Using HSE06@PBE in GPAW 26.7.0, we calculate the electron affinity of 13 sheets that contain cadmium one by one until one reaches 4.37 eV within 0.06 eV. The structures come from a prior relaxation with PBEsol.

From earlier calculations, the band gap of each candidate is known:

```
candidate    band gap (eV)
ZnCdF4                 6.4
Mg2Cd2I5Cl3            3.1
MgCdICl3               4.4
CdBiSe2Cl              1.5
CdPb5O6                3.3
CdBiClO2               4.3
MgCdI4                 3.2
MgCdI3Cl               3.1
CdHgBr4                3.4
CdSe                   1.0
CdBiS2Cl               2.1
CdGeCl6                4.0
In2Cd2O5               2.0
```

Earlier results for sheets that contain cadmium show that those with a larger band gap mostly have a smaller electron affinity. This guides the choice of candidates. Our first calculation, on MgCdICl3, returns 3.10 eV. Since the value lies below the target, we choose a smaller band gap and calculate Mg2Cd2I5Cl3 (3.1 eV), which gives 3.59 eV. A linear estimate from the last two results suggests a band gap of about 1.0 eV. Among those left, CdSe is closest with 1.0 eV. Its result is 4.47 eV. A linear estimate from the last two results suggests a band gap of about 1.2 eV. Among those left, CdBiSe2Cl is nearest, at 1.5 eV. Its result is 4.71 eV. Contrary to the rule of thumb, CdBiSe2Cl takes the value further from the target. The band gap alone does not decide the outcome, and we continue. Since the value lies above the target, we choose a larger band gap and calculate In2Cd2O5 (2.0 eV), which gives 6.84 eV. In2Cd2O5 breaks the rule of thumb, since its result moves away from the target. Other factors besides the band gap matter, so the search continues. Since the value lies above the target, we choose a larger band gap and calculate CdBiS2Cl (2.1 eV), which gives 4.37 eV. This crystal is the one the search looks for, so it ends here.